The question is which of 13 crystals that contain cobalt has a density of 6.66 g/cm³, within 0.30 g/cm³. I answer it by calculating the candidates one after another with PBE in the unnamed plane-wave code. Here is the mean atomic mass of every candidate, known in advance.

| candidate | structure | mean atomic mass (u) |
|---|---|---|
| Al6CoRh3Ru2 | Pmmm | 61 |
| Ba2CoMoO6 | Fm-3m | 53 |
| Co2Ir2C | P4/mmm | 103 |
| Fe3Co4Pd5 | Pmmm | 78 |
| Na2CoSnO4 | C2/m | 36 |
| Mn3Al2Co6Sb | P-3m1 | 58 |
| Mn4Fe3Co4Ni4Cu | I4mm | 58 |
| Cr3Co3Ge2 | P-6m2 | 60 |
| Ta4Co7Ge6 | Im-3m | 92 |
| Co4C | Pm-3m | 50 |
| TiCo | CsCl type | 53 |
| Co2NiPtP2 | P-62m | 72 |
| Li2TiCoO4 | Cm | 23 |

Earlier results for crystals that contain cobalt indicate that the density tends to be higher when the mean atomic mass is higher, so I chose candidates with this in mind.

The first calculation, for Fe3Co4Pd5, gives 9.80 g/cm³. The value is above the target. I therefore chose Ba2CoMoO6, with its lower mean atomic mass of 53 u, and got 6.54 g/cm³. This is the crystal I was looking for, so the search ends after two runs.